Question: which of the 11 crystals of two elements reaches a volume per atom of 32.6 Å³, within 1.0 Å³? It is answered by calculating one candidate at a time with PBE in VASP 6.6.1.

The mean atomic mass of each candidate is already known:

| candidate | mean atomic mass (u) |
|---|---|
| HfH5 (P4mm) | 30.59 |
| Ba3B2 (P-6m2) | 86.72 |
| Ta2Sn (cubic Laves) | 160.20 |
| Al2Cu (P-1) | 39.17 |
| Na7H (I-43m) | 20.24 |
| K2Hf3 (P-4m2) | 122.73 |
| Si3Br (R-3m) | 41.04 |
| GaH6 (Im-3m) | 10.82 |
| KBr (Pmmn) | 59.50 |
| LiB7 (P-6m2) | 10.33 |
| LiP2 (P6_422) | 22.96 |

Among crystals of two elements, a higher mean atomic mass has mostly gone with a larger volume per atom in earlier results, so the search uses this as a guide.

Candidate one, HfH5, has a volume per atom of 8.7 Å³. Too low. Next is K2Hf3, chosen for its higher mean atomic mass of 122.73 u, and it gives 37.9 Å³. Too high. Next is Ba3B2, chosen for its lower mean atomic mass of 86.72 u, and it gives 32.9 Å³. Since this result meets the target within the tolerance, this crystal is the answer.